### Crystals that contain rhenium: screening by density

Target: a density of 19.2 g/cm³ (within 0.6 g/cm³) among 16 crystals that contain rhenium. Candidates are calculated one at a time with PBE using the unnamed code.

The candidates and their mean atomic masses, known in advance:

| candidate | structure | mean atomic mass (u) |
|---|---|---|
| CoRe2Si | F-43m | 115 |
| NaReO4 | I4_1/a | 46 |
| Mn5Pt2Re | P4/mmm | 106 |
| ReWO6 | P4/mmm | 58 |
| ReSnS4 | Imma | 72 |
| ReTeS | F-43m | 115 |
| TiRe2Mo | Heusler | 129 |
| ReMoO6 | P4mm | 47 |
| Re3B | Cmcm | 142 |
| ZrHfTi2Re8 | P3m1 | 155 |
| TiReSi | P-62m | 87 |
| ReMoO6 | Cmmm | 47 |
| ReMoO6 | P6/mmm | 47 |
| ReW3 | P2/m | 184 |
| Sr2MgReS6 | Fm-3m | 58 |
| NiRe2Sn | Ama2 | 137 |

Within crystals that contain rhenium, earlier data link a higher mean atomic mass with a higher density in most cases. This guides the choice, and the rule is not applied beyond crystals that contain rhenium.

A first calculation for ReMoO6 (P6/mmm) yields 5.2 g/cm³.

This is too low, so a crystal with a higher mean atomic mass is next: ZrHfTi2Re8, with 155 u. It gives 15.2 g/cm³.

Too low: the search moves to a higher mean atomic mass, choosing ReW3 (184 u). The result is 19.3 g/cm³.

This crystal is the one that was looked for. No further candidates are checked.